One at a time, 10 crystals of space group Cm are calculated with PBEsol in VASP 6.6.1 until one gives a minimum optical phonon frequency of 116.74 cm⁻¹ within 4.00 cm⁻¹. As a starting point, the table below gives the volume per atom of each candidate from earlier calculations.

| candidate | volume per atom (Å³) |
|---|---|
| ZnCd3HgSe5 | 27.11 |
| AlGaB2N4 | 8.26 |
| ScIn3O6 | 12.91 |
| Cu4I3Cl | 24.32 |
| In4SbAsP2 | 28.28 |
| ScGaB2N4 | 9.01 |
| Mg3CdTe4 | 33.62 |
| Mg2TiSiO6 | 10.82 |
| YSc2InN4 | 12.34 |
| Zn5SeS4 | 19.83 |

Earlier results for crystals of space group Cm indicate that those with a larger volume per atom mostly have a lower minimum optical phonon frequency, which is used to guide the search.

1. The calculation for In4SbAsP2 comes first and returns 35.53 cm⁻¹.
2. A smaller volume per atom is needed, and ScIn3O6 (12.91 Å³) is calculated next, returning 49.62 cm⁻¹.
3. Since the value is too low, AlGaB2N4 is tried next, having a smaller volume per atom of 8.26 Å³. It yields 188.51 cm⁻¹.
4. A straight line through the last two results puts the target at a volume per atom of about 10.66 Å³. Closest among those left is Mg2TiSiO6 (10.82 Å³), which gives 115.05 cm⁻¹.

Since this agrees with the target of 116.74 cm⁻¹, the search ends with this crystal.